Finding a target minimum direct gap among crystals of space group Amm2

Among 12 crystals of space group Amm2, we want one whose minimum direct gap is 1.528 eV, within 0.090 eV. The minimum direct gap is calculated for each candidate in turn, with PBE in CP2K. Here is the volume per atom of each candidate, taken from earlier calculations:

| candidate | volume per atom (Å³) |
|---|---|
| CaHf2SnO6 | 13.809 |
| Al3InAs4 | 25.107 |
| NbPb2SbO6 | 18.951 |
| SrCaTi2O6 | 12.199 |
| Ca3Ti2SnO9 | 15.479 |
| Al3InSb4 | 31.794 |
| Zr3HfO8 | 11.409 |
| KSn2BiO6 | 14.525 |
| BaSn2PbO6 | 14.907 |
| MgCdSn2S4 | 28.882 |
| CaHf2PbO6 | 13.771 |
| Al3InP4 | 22.194 |

The choice is guided by earlier results for crystals of space group Amm2, where a larger volume per atom usually came with a smaller minimum direct gap.

The first candidate is Al3InSb4, and its minimum direct gap comes out at 0.680 eV. Too low. Next is Al3InAs4, whose volume per atom is smaller at 25.107 Å³, and it gives 0.934 eV. We fell short, so the next pick has a smaller volume per atom. That is Al3InP4, with 22.194 Å³, giving 1.540 eV. That matches the target of 1.528 eV, and the search ends with this crystal.